# Solving for strain along [100] under uniaxial stress at a prescribed density of B3PN2 (I-4m2)

Target: a density of 3.181 g/cm³ within 0.005 g/cm³ for B3PN2 (I-4m2). Variable: strain along [100] under uniaxial stress. Calculations: GFN1-xTB, tblite 0.8.0. Only the settings 0, +1.5, +3 and +4.5 % are available for calculation.

First run, at 0 %: 3.245 g/cm³.

It is known that stretching a crystal usually lowers its density. With the value too high, the search moves to +3 %, which gives 3.179 g/cm³.

This is within the tolerance, and the search ends.